**AlS (P6_3/mmc): pressure required for a target mean nearest-neighbour distance**

Calculations with r2SCAN+D3(BJ) in the unnamed plane-wave code serve to find the pressure at which the mean nearest-neighbour distance of AlS (P6_3/mmc) equals 2.2836 Å within 0.0020 Å. Runs could be performed at 0, 1.5, 3 and 6 GPa and at no other settings.

The first run, at 0 GPa, gives 2.3050 Å. The value so far is too high. Since pressure usually brings the atoms closer together, the next setting is 3 GPa, which gives 2.2843 Å. This falls within the tolerance, which concludes the search.